# Crystals that contain silicon: looking for a chosen estimated Vickers hardness

We look for a crystal with an estimated Vickers hardness of 15.95 GPa, give or take 0.60 GPa, among 8 crystals that contain silicon. The estimated Vickers hardness is computed for one candidate after another, with LDA in the unnamed plane-wave code. The table below lists the mean nearest-neighbour distance for each candidate, taken from earlier calculations.

```
candidate	structure	mean nearest-neighbour distance (Å)
Si2Ge3C	I-4m2	2.21
Si7Ge7SnC	R3m	2.25
Si3SnC4	P-43m	1.93
Si2Sn3C	I-4m2	2.41
Si7SnC8	F-43m	1.89
Si7GeSnC7	R3m	1.94
Si7Ge3	Cm	2.35
Si7Ge8Sn	F-43m	2.39
```

Among crystals that contain silicon, a larger mean nearest-neighbour distance has mostly gone with a lower estimated Vickers hardness in earlier results. We use that to guide the choice.

The first candidate is Si3SnC4, and its estimated Vickers hardness comes out as 23.11 GPa. Being too high, this points towards a larger mean nearest-neighbour distance. The candidate Si2Ge3C, with a mean nearest-neighbour distance of 2.21 Å, gives 10.11 GPa. That is too low, so a crystal with a smaller mean nearest-neighbour distance is next: Si7GeSnC7, whose mean nearest-neighbour distance is 1.94 Å. It gives 18.64 GPa. No candidate left to try has a mean nearest-neighbour distance between 1.94 Å and 2.21 Å, which is where the results so far and the search rule place the wanted crystal. The search therefore ends without finding it. For reference, the closest value was 18.64 GPa, for Si7GeSnC7.